### Finding the biaxial strain in the (001) plane that gives Fe3O4 (Fd-3m) a chosen density

Using PBEsol in Quantum ESPRESSO 7.5, we look for the biaxial strain in the (001) plane at which Fe3O4 (Fd-3m) has a density of 5.46 g/cm³, give or take 0.01 g/cm³. Calculations are available only at the following settings: -1.6, -0.8, 0, +0.8 and +1.6 %.

A first run at 0 % yields 5.43 g/cm³. The current value is too low. Since stretching a crystal usually lowers its density, the next setting has to lie on the side that corrects this, which is -0.8 %. It gives 5.46 g/cm³. This meets the target within the tolerance, and the search is complete after two runs.